The task: find the pressure at which the width of the top valence band of BP (zinc blende) comes to 5.74 eV, within 0.06 eV. The runs use PBE in the unnamed code. Each run must use one of the listed settings. These are -2, -1, 0, 1.8, 4.2, 9, 30, 45, 50 and 60 GPa.

Run one is at 0 GPa. It yields 5.43 eV.

This falls short of the target. A single point cannot show the way. At -2 GPa, the second run gives 5.35 eV.

Draw a straight line through the last two results. It hits the target at about 7.8 GPa. We run the nearest setting, 9 GPa, and get 5.72 eV.

This is close enough to 5.74 eV. The answer is 9 GPa, with 5.72 eV, after three runs.